**A wanted volume per atom for In2AsP (Cm): finding the right share of In replaced by Al**

Here it is shown how the share of In replaced by Al can be found at which the volume per atom of In2AsP (Cm) equals 26.2 Å³ to within 0.3 Å³. Each run is a calculation with r2SCAN in VASP 6.6.1. Runs are restricted to a fixed set of settings, namely 0, 16.7, 66.7, 83.3 and 100 %.

At 83.3 %, the first run gives 22.5 Å³.
Here the result lies too low. To find out which way to go, a second run is needed, and it is made at 16.7 %. A value of 26.1 Å³ is obtained.
The required accuracy has been reached, and the search is finished with two runs.